Among 11 crystals that contain cobalt, the aim was to find one whose net spin moment per atom is 1.12 μB, give or take 0.04 μB. Each candidate was calculated in turn with vdW-DF-cx, using SIESTA. These calculations start from structures relaxed earlier with PBE. Earlier calculations already give us the density of states near the Fermi level for every candidate, listed here:

<table>
<tr><th>candidate</th><th>structure</th><th>DOS within 0.2 eV of the Fermi level (states/eV per atom)</th></tr>
<tr><td>CoRh</td><td>R-3m</td><td>1.553</td></tr>
<tr><td>Co3NiB2</td><td>Fmm2</td><td>1.223</td></tr>
<tr><td>MnCoB8</td><td>P2/m</td><td>0.412</td></tr>
<tr><td>CoNiCuSn</td><td>P2_1/m</td><td>1.006</td></tr>
<tr><td>Al5CoAg2</td><td>P-3m1</td><td>0.452</td></tr>
<tr><td>AlCoCu2</td><td>Cmmm</td><td>0.676</td></tr>
<tr><td>CoPd</td><td>C2/m</td><td>1.218</td></tr>
<tr><td>Mn3CoSi4</td><td>R3</td><td>0.732</td></tr>
<tr><td>CoNi3Pd2</td><td>Amm2</td><td>1.400</td></tr>
<tr><td>TiAlCoIr</td><td>P4mm</td><td>0.837</td></tr>
<tr><td>ZrHfCo6B</td><td>P4mm</td><td>0.813</td></tr>
</table>

Within crystals that contain cobalt, earlier results point to a larger net spin moment per atom for those with a higher density of states near the Fermi level in most cases, so I used that as a guide. Mn3CoSi4 was calculated first and gave a net spin moment per atom of 0.18 μB. With the result too low, I turned to CoNi3Pd2, which has a higher density of states near the Fermi level (1.400 states/eV per atom), and obtained 0.75 μB. The value falls short, which calls for a higher density of states near the Fermi level. CoRh, with 1.553 states/eV per atom, gave 1.11 μB. So this is the crystal in question, and the search ended after three runs.